Which of 11 crystals of space group P2/m has a degree of spin polarisation near the Fermi level of 39 %, within 2 %? We calculate the degree of spin polarisation near the Fermi level for one candidate at a time, using PBE in GPAW. A different method, PBEsol, was used to relax the structures first.

The mean atomic mass is already known for every candidate. It is listed below.

| candidate | mean atomic mass (u) |
|---|---|
| MnFeB8 | 19.7 |
| TiCr2MoN4 | 38.0 |
| Fe5Ni3Pt2 | 84.5 |
| FeCo3 | 58.2 |
| VPtTe4 | 126.1 |
| MnReS4 | 61.6 |
| CoNiPt2 | 126.9 |
| Al5CoCu3 | 42.7 |
| ZrTi2CrN4 | 36.9 |
| VFeB8 | 19.3 |
| VBiTe4 | 128.4 |

Earlier results for crystals of space group P2/m show that those with a higher mean atomic mass mostly have a higher degree of spin polarisation near the Fermi level. We use this to guide the choice.

We start the search with MnReS4 and obtain 15 %. The value is below the target. We therefore choose VPtTe4, which has a higher mean atomic mass of 126.1 u, and obtain 47 %. That is too high, so next we pick a crystal with a lower mean atomic mass: Fe5Ni3Pt2, at 84.5 u. It gives 38 %. Fe5Ni3Pt2 gives 38 %, and the target is met. In all, three runs were needed.